This search covers 11 crystals of four elements. The target is a maximum zone-centre phonon frequency without LO shift of 451.72 cm⁻¹, within 10.00 cm⁻¹. We run PET-MAD-S 1.6 in UPET 0.3.1 for one candidate at a time.

Earlier calculations give the bulk modulus of each candidate. The table lists them.

```
candidate,structure,bulk modulus (GPa)
Ga2In2Bi3P,Pmm2,42
ScAl2GaN4,R3m,238
ZrTi3Si4Ge4,C2,115
Ti4WC2N3,R3m,260
Mg2ZnCdS4,Cm,62
AlGaIn2Sb4,R3m,45
MgZn2Hg3S6,P3m1,61
BaSrCdAs2,P3m1,41
AlRuWC,P-6m2,243
Zr4HfCN4,R3m,208
HfTa2MoC4,R3m,256
```

Among crystals of four elements, the maximum zone-centre phonon frequency without LO shift is mostly higher where the bulk modulus is higher. This is known from earlier results. We choose candidates with it in mind.

The search begins with Ti4WC2N3, which gives 644.87 cm⁻¹. This is too high. So we pick a crystal with a lower bulk modulus: Zr4HfCN4, with 208 GPa. It gives 550.57 cm⁻¹. The value is above the target. So the next crystal should have a lower bulk modulus. ZrTi3Si4Ge4 has 115 GPa, and it gives 367.87 cm⁻¹. We made three runs toward the target of 451.72 cm⁻¹. None of them found the wanted crystal. By the search rule and these results, its bulk modulus should be between 115 GPa and 208 GPa. There is no untried candidate in this range. The closest was ZrTi3Si4Ge4, with 367.87 cm⁻¹.